Which of 12 crystals of three elements has a minimum direct gap of 1.1 eV, within 0.2 eV, is determined with PBE in CP2K, the minimum direct gap being calculated for one candidate at a time. The crystal structures had been relaxed beforehand with r2SCAN.

The mean atomic mass of each candidate is already known and is listed below.

```
candidate       mean atomic mass (u)
CdZnS2 (P3m1)                   60.5
Si2CO6 (C222)                   18.2
KSbO3 (R-3)                     41.8
LaSO (Cmce)                     62.3
AlInO3 (R-3c)                   38.0
Si3GeO8 (C2/m)                  23.7
MnSnO3 (R-3)                    44.3
ZrSiO4 (Pmma)                   30.6
Si3SnO8 (Fmm2)                  27.6
TaNbO5 (P1)                     50.6
Al2SiO5 (Cmcm)                  20.3
HfWO5 (Pmn2_1)                  63.2
```

It is known from earlier results for crystals of three elements that the minimum direct gap is mostly smaller when the mean atomic mass is higher. The search is directed accordingly.

1. As the first candidate, LaSO is calculated, and its minimum direct gap comes out as 2.0 eV.
2. Too high a value is obtained, so the search moves to a higher mean atomic mass. For HfWO5, with 63.2 u, the result is 1.0 eV.

The target is met by this crystal, so no further candidates are examined.